With r2SCAN+D3(BJ) in VASP, 15 point defects in crystals that contain phosphorus are calculated one at a time until a change in volume per atom within 0.200 % of −2.092 % is found.

The table below lists the distance to the site's neighbours of each candidate, taken from earlier calculations.

```
candidate,crystal structure,defect,mean distance to neighbours (Å)
Ga5Sb2AsP2,R3m,20% Zn,2.5540
AlPS4,I222,6.25% I,2.7836
AlB2PN2,Cm,12.5% O,1.4253
Sn2AsPCl2,Pm,25% S,2.5631
Al2PN,R3m,"O-doped, cell of 28 atoms",2.1374
ScAgP2S6,P-31c,"Ca-doped, cell of 40 atoms",2.8017
CdPSe3,R-3,12.5% S,2.3476
Pd3P2S8,P-3m1,"As-doped, cell of 26 atoms",2.2012
Ga2In4Sb3P3,Pmm2,25% Cd,2.7885
GaBP2,R3m,"Cd-doped, cell of 28 atoms",2.3996
GaIn2AsP2,P3m1,"Pb-doped, cell of 36 atoms",2.6900
MgGeP2,I-42d,25% Ag,2.4771
AlBPN,P-6m2,11.1% Si,1.7008
In3Sb2P,P3m1,25% Ge,2.6587
PtPBr,P3m1,"C-doped, cell of 27 atoms",2.0255
```

The choice is guided by earlier results for point defects in crystals that contain phosphorus: in most of them, a larger distance to the site's neighbours is accompanied by a larger change in volume per atom.

First to be calculated is Pb-doped GaIn2AsP2, with 1.392 %. The result exceeds the target. The next candidate therefore has a smaller distance to the site's neighbours: O-doped Al2PN (2.1374 Å), which gives 1.007 %. Above target. Next: AlBPN with 11.1% Si, smaller distance to the site's neighbours (1.7008 Å). Result: −3.617 %. This is too low, so a crystal with a larger distance to the site's neighbours is taken next: C-doped PtPBr, with 2.0255 Å. It gives −2.119 %. This crystal is therefore the one sought, and no further candidates are examined.